The target is a volume per atom of 6.62 Å³ for Be2C (antifluorite), with a tolerance of 0.01 Å³. We vary the strain along [111] under uniaxial stress and compute each setting with PET-OMAD-S in UPET. We restrict the calculations to the settings -2.25, -1.5, -0.75 and 0 %, since the setup admits no others.

At −2.25 %, the first calculation yields 6.58 Å³.

The current value is too low. Since stretching a crystal usually gives it more volume, the search moves to −1.5 %, which gives 6.62 Å³.

This lies within the tolerance, and the search ends after two runs.